Finding the right pressure for a target lattice parameter c of Ru (hcp)

Using PBEsol in Quantum ESPRESSO, we search for the pressure that gives Ru (hcp) a lattice parameter c of 4.2494 Å, within a tolerance of 0.0008 Å. Only the settings 0, 1.5, 3 and 4.5 GPa can actually be computed here.

At 4.5 GPa, the first result is 4.2328 Å. The current value is too low. From physics, pressure usually shortens the lattice parameters, so the search moves on to 3 GPa. The result is 4.2380 Å. Going by a straight line through the two latest runs, the target sits at about -0.3 GPa. We run at 0 GPa and obtain 4.2489 Å. This is within the tolerance, and no further runs are needed.